The goal is a density of 6.314 g/cm³ for HfTi2NiSi4 (Pm), within 0.009 g/cm³. We look for the biaxial strain in the (100) plane that gives it. The runs use PBEsol in VASP. The catch is that runs exist for -0.75, 0, +0.75 and +1.5 % and for nothing in between.

We start at 0 %. The result is 6.257 g/cm³.

Right now we are too low. From physics, stretching a crystal usually lowers its density. So the next run should use -0.75 %. That run gives 6.314 g/cm³.

This meets the target 6.314 g/cm³ within the tolerance. No more runs are needed.